Using PET-OMat-S in UPET, we search for the biaxial strain in the (0001) plane at which the density of Al3Ga3SbAs5 (P3m1) equals 4.55 g/cm³ within 0.01 g/cm³. Runs are possible only at -2, -1, 0, +1 and +2 %.

At 0 %, the first run gives 4.42 g/cm³.

So far the result is too low, and stretching a crystal usually lowers its density. The search therefore moves to -2 %, giving 4.55 g/cm³.

This is close enough to the target, and the search ends after two runs.